# Searching among crystals of space group Fmmm for a crystal with a chosen density

Calculations at the PBE level in the unnamed code are used here to find, one by one, which of 9 crystals of space group Fmmm has a density of 4.18 g/cm³, within 0.50 g/cm³. Known values of mean atomic mass for the candidates are collected below.

```
candidate  mean atomic mass (u)
TlF                       111.7
Pb                        207.2
Ti2MoGe6                   69.7
Zr                         91.2
Al3Si2B                    24.7
Ni                         58.7
Ta3W2                     182.1
Os                        190.2
Pt                        195.1
```

Among crystals of space group Fmmm, a higher mean atomic mass has mostly gone with a higher density in earlier results, and the choice here follows this. The first candidate is TlF, with a density of 8.54 g/cm³. Too high. Next is Ni, whose mean atomic mass of 58.7 u is lower, with a result of 8.13 g/cm³. Since the result is too high, Al3Si2B is chosen next for its lower mean atomic mass of 24.7 u, and it gives 2.17 g/cm³. Closest so far is Al3Si2B, at 2.17 g/cm³. Based on the results and the search rule, the wanted mean atomic mass lies between 24.7 u and 58.7 u, but none of the candidates still untried falls there. The search is therefore closed without a match.